## The minimum direct gap of crystals of three elements and the selection of a candidate

Which of 12 crystals of three elements has a minimum direct gap of 2.61 eV, within 0.20 eV, is settled here by calculating the candidates one after another with HISS in the unnamed code.

Listed below is the mean atomic mass of each candidate, which is already known.

```
candidate          mean atomic mass (u)
CsBaBr3 (Pnma)                      102
GePbP2 (I-42d)                       85
Ba2GeO4 (I4/mmm)                     59
LaAgO2 (P6_3/mmc)                    70
Bi2SeO2 (I4/mmm)                    106
MgSiO3 (Cmcm)                        20
AgInTe2 (I-42d)                     119
BaSr3O4 (Pm-3m)                      58
MgHg4Te5 (I-4m2)                    146
GaInTe2 (I4/mcm)                    110
AlCuS2 (I-42d)                       39
Mg4TeSe3 (Pm-3m)                     58
```

For crystals of three elements, earlier results indicate that a higher mean atomic mass usually comes with a smaller minimum direct gap. The search uses this as a guide.

A first calculation for MgHg4Te5 yields 0.78 eV.

To bring the value up, the next candidate is AgInTe2, whose mean atomic mass is lower at 119 u. The result is 1.39 eV.

According to a linear estimate from the last two results, the target lies at a mean atomic mass of about 65 u. Among those left, LaAgO2 is nearest (70 u) and gives 4.72 eV.

Drawing a straight line through the last two results places the target near a mean atomic mass of 101 u. The closest remaining candidate is CsBaBr3, with 102 u, which yields 6.05 eV.

Contrary to expectation, the value for CsBaBr3 moves away from the target. Clearly mean atomic mass is not the only factor, and the search continues. With the value too high, GaInTe2 follows, having a higher mean atomic mass of 110 u. It gives 0.31 eV.

A straight line through the last two results puts the target at a mean atomic mass of about 107 u. Of the candidates left, Bi2SeO2 comes nearest at 106 u, and it gives 2.58 eV.

This crystal is therefore the one that was sought.